**Searching crystals of two elements for a target minimum optical phonon frequency**

Using VASP with rSCAN, minimum optical phonon frequency is calculated candidate by candidate to find which of 8 crystals of two elements reaches 163 cm⁻¹ within 5 cm⁻¹.

For each candidate, the volume per atom from earlier calculations is shown below.

| candidate | structure | volume per atom (Å³) |
|---|---|---|
| NbP | I4_1md | 16.1 |
| SiGe | Pmma | 21.4 |
| Si3Ge | P3m1 | 20.7 |
| NiSi2 | fluorite | 13.0 |
| Si3Sn | P3m1 | 23.5 |
| SiGe3 | P3m1 | 22.2 |
| Ge3Pb | P3m1 | 27.4 |
| InP | wurtzite | 25.7 |

Earlier results for crystals of two elements indicate that those with a larger volume per atom mostly have a lower minimum optical phonon frequency, which is used to guide the search.

First in line is SiGe3, with a minimum optical phonon frequency of 67 cm⁻¹. Since the value is too low, NiSi2 is tried next, having a smaller volume per atom of 13.0 Å³. It yields 314 cm⁻¹. Following a straight line through the last two results points to a volume per atom of roughly 18.6 Å³. The nearest candidate, Si3Ge with 20.7 Å³, gives 94 cm⁻¹. Next is NbP, whose volume per atom of 16.1 Å³ is smaller. Its result is 182 cm⁻¹. The search concluded without a match. Based on the results obtained and the rule guiding the selection, the desired crystal should have a volume per atom between 16.1 Å³ and 20.7 Å³, yet none of the remaining untried candidates falls within this range. The closest computed value, 182 cm⁻¹, was found for NbP.